Task: find the pressure at which the density of IrRu6 (P-3m1) reaches 14.104 g/cm³, within 0.010 g/cm³. Each run calculates the density with PBEsol in VASP 6.6.1. Only the settings 0, 1.5, 3 and 6 GPa are available for runs.

Run 1 at 1.5 GPa: 14.171 g/cm³.

The current value is too high. Since pressure raises the density, the next run uses 0 GPa, which gives 14.111 g/cm³.

The tolerance is met, which completes the search after two runs.